## Band gap of ZnGa2Se4 (Ama2) as a function of biaxial strain in the (001) plane

The question considered here is at which biaxial strain in the (001) plane the band gap of ZnGa2Se4 (Ama2) reaches 0.973 eV, to within 0.002 eV. It is answered by calculations with AM05 in SIESTA. Structural relaxation preceded these calculations and was carried out with PBEsol. It should be understood that results can be obtained solely at -1, -0.5, 0, +0.5 and +1 %.

The first run, at +1 %, gives 0.881 eV. A value that is too low at the extreme setting used first confines the search to one side. Accordingly, the next run is made at 0 % and gives 0.958 eV.

Proceeding further in the same direction, the next run is made at −0.5 %. It gives 0.969 eV. Since the last result approached the target without reaching it, the setting is moved further on, to −1 %, yielding 0.974 eV. This value lies within the tolerance, so no further runs are needed.

The table below records each run in the sequence in which it was performed.

| strain (%) | band gap (eV) |
|---|---|
| 1 | 0.881 |
| 0 | 0.958 |
| −0.5 | 0.969 |
| −1 | 0.974 |